Screening crystals that contain tellurium by minimum direct gap

We look for a minimum direct gap of 1.1 eV, within 0.1 eV, among 11 crystals that contain tellurium. One crystal is calculated at a time. The method is LDA, and the program is GPAW 26.7.0. The crystal structures were relaxed with PBEsol before these calculations. Below is the mean atomic mass of each candidate, known before the search.

| candidate | mean atomic mass (u) |
|---|---|
| Ge4Sn2Te3Se3 (Cm) | 95.6 |
| Cd6TeSe3S2 (P31m) | 91.9 |
| Pb2TeSe (R-3m) | 155.2 |
| Mg2Zn3PbTe6 (P3m1) | 101.5 |
| MgZnTe2 (Pmn2_1) | 86.2 |
| GePb2Te3 (P3m1) | 145.0 |
| MgCdTe2 (I-42d) | 98.0 |
| Ca2TeSe (R3m) | 71.7 |
| MoTeO6 (P4mm) | 39.9 |
| Mg3CdTe4 (Cm) | 87.0 |
| Ba2MgTeO6 (Fm-3m) | 52.3 |

Candidates are chosen with one trend in mind. In earlier results for crystals that contain tellurium, those with a higher mean atomic mass mostly show a smaller minimum direct gap. First, MgCdTe2 is calculated. It gives 1.3 eV. This lies above the target. Next is Mg2Zn3PbTe6, whose mean atomic mass is higher, at 101.5 u. Its result is 1.1 eV. This crystal is the one that was searched for.